The aim is to find the pressure at which NbN (rock salt) has a volume per atom of 10.48 Å³, within 0.02 Å³. Method: PBE in ABINIT 10.8.3. Runs are possible only at the following settings: 0, 2.5, 5, 7.5 and 10 GPa.

A run at 7.5 GPa yields 10.57 Å³.
The current value is too high. It is known that pressure lowers the volume per atom. This points to 10 GPa, and the run there gives 10.49 Å³.
This is within the tolerance of the target, so the search ends.